For BiSb3Te6 (single layer), what biaxial strain in its plane gives a band gap of 0.544 eV within 0.010 eV? Calculations with PBE, done in GPAW, will tell us. Only a fixed set of settings is available for the runs, namely 0, +1, +2 and +3 %.

The first run, at 0 %, gives 0.715 eV.

With the starting setting at one extreme and its result too high, the remaining options all lay in one direction. Following that direction, +2 % was run next and gave 0.538 eV.

This meets the target within the tolerance, and the search stops here. All together, two runs were made.

To reach 0.544 eV exactly, one would need about +1.93 %, as interpolation between the runs shows.